Among 10 crystals of space group R-3m that contain selenium, we look for one with a density of states near the Fermi level of 0.127 states/eV per atom, within 0.010 states/eV per atom. The density of states near the Fermi level is calculated for one candidate at a time with r2SCAN in VASP 6.6.1. These calculations start from structures that had already been relaxed, using PBE rather than the method applied here.

We already know the mean atomic mass of all candidates. The table lists it.

\begin{tabular}{lr}
\hline
candidate & mean atomic mass (u) \\
\hline
In2SeN & 80.65 \\
Cd2TeSe & 107.85 \\
Zn2SeS & 60.45 \\
HgPSe2 & 97.38 \\
HgSbSe2 & 120.07 \\
HgAsSe2 & 108.36 \\
CrCuSe2 & 68.37 \\
Hg2TeSe & 151.94 \\
Zn4SnSe5 & 77.51 \\
Hg2SeS & 128.05 \\
\hline
\end{tabular}

Among crystals of space group R-3m that contain selenium, a higher mean atomic mass has mostly gone together with a higher density of states near the Fermi level in earlier results, and the search makes use of this. First in line is Hg2TeSe, with a result of 0.573 states/eV per atom. The result is above the target. Turning to a crystal with a lower mean atomic mass, we pick Zn4SnSe5 (77.51 u) and get 0.121 states/eV per atom. The target of 0.127 states/eV per atom has now been reached closely enough, and this crystal ends the search after two runs.